Out of 12 crystals of space group R-3m, we want one whose entropy at 298 K comes to 35.0 J/(K·mol of atoms), with a tolerance of 0.9 J/(K·mol of atoms). The entropy at 298 K is computed with PBEsol in Quantum ESPRESSO, one candidate after another. Here are the mean nearest-neighbour distances of the candidates, all from earlier calculations.

```
candidate	mean nearest-neighbour distance (Å)
CdHgO2	2.056
Ca2PBr	2.889
KYSe2	2.956
Al2AsP	2.548
LaOF	2.443
Ca2PCl	2.849
Zr2TiB6	2.007
NaTlO2	2.344
ScGaN2	2.162
CaGe2	2.684
GaCuO2	1.880
ZrTi2B6	1.978
```

The choice is guided by what earlier results show for crystals of space group R-3m: where the mean nearest-neighbour distance is larger, the entropy at 298 K is mostly higher as well.

For CaGe2, the first crystal we try, the result is 33.9 J/(K·mol of atoms).

The value is below the target, so we go to a larger mean nearest-neighbour distance. Ca2PCl, with 2.849 Å, gives 32.4 J/(K·mol of atoms).

The result for Ca2PCl breaks the rule of thumb, a reminder that the mean nearest-neighbour distance is not the only factor. The search continues. To bring the result up, we choose KYSe2, whose mean nearest-neighbour distance of 2.956 Å is larger. Its result is 38.6 J/(K·mol of atoms).

A straight line through the last two results puts the target at a mean nearest-neighbour distance of about 2.894 Å. Among the remaining candidates, Ca2PBr comes nearest (2.889 Å), and it gives 34.7 J/(K·mol of atoms).

This is the one we were looking for, found after four runs.